Target Fermi velocity for ZnNiCu2 (P4/mmm): search over the biaxial strain in the (001) plane

Calculations with PBEsol in VASP 6.6.1 are used to find at which biaxial strain in the (001) plane the Fermi velocity of ZnNiCu2 (P4/mmm) comes to 6.408 ×10⁵ m/s, within 0.020 ×10⁵ m/s. Calculations can be done at -1, 0, +1 and +2 % only.

The first run, at 0 %, gives 6.338 ×10⁵ m/s. The value is below the target. To find the direction, we run at +1 % and get 6.462 ×10⁵ m/s. 0 % and +1 % are neighbours, and the target of 6.408 ×10⁵ m/s falls between their results. Neither is within the tolerance. No setting meets the target. The nearest result is 6.462 ×10⁵ m/s, from +1 %. Linear interpolation puts the target at about +0.6 %.